For Zn3Pt3Si2 (Pmmm), I searched for the pressure that sets its mean nearest-neighbour distance to 2.599 Å, within 0.002 Å, using PBEsol in VASP 6.6.1. The settings available to me were limited to 0, 4, 8 and 12 GPa.

My first run, at 0 GPa, gives 2.632 Å. So far the value was too high. It is well established that pressure usually brings the atoms closer together, so the next setting to try was 8 GPa, and it gave 2.598 Å. That result lies within the tolerance, so two runs were all it took.